# Share of S replaced by Se and the lattice parameter c of Cd4TeS3 (Amm2)

This part of the data set records a search for the share of S replaced by Se that brings the lattice parameter c of Cd4TeS3 (Amm2) to 12.2702 Å, to within 0.0200 Å, using calculations with PBE in CP2K. Calculations in this data set can be run only at 0, 33.3, 66.7 and 100 %, and no intermediate settings are available.

A first calculation at 33.3 % returns 12.3929 Å. The result is too high, but one run cannot show which way the setting should change, so the next calculation is done at 100 %. It gives 12.6579 Å. According to a linear estimate based on the last two runs, the target is reached at about 2 %. The nearest available setting is 0 %, where the result is 12.2582 Å. With this the search was complete, since the result is within the tolerance.

The runs described above are summarised in the table that follows, listed in the order in which they were run.

| share replaced (%) | c (Å) |
|---|---|
| 33.3 | 12.3929 |
| 100 | 12.6579 |
| 0 | 12.2582 |